Target: a lattice parameter a of 4.954 Å for YNi4B (P6/mmm), within 0.005 Å. The setting to vary is the pressure. All runs use SevenNet-0 in SevenNet. The search is limited to 0, 2.5, 5, 7.5 and 10 GPa. Runs cannot be made at any other setting.

At 0 GPa, the first calculation gives 4.982 Å.

So far the result is too high. Since pressure usually shortens the lattice parameters, the search moves to 2.5 GPa. That run gives 4.956 Å.

The target is met. The search ends here, after two runs.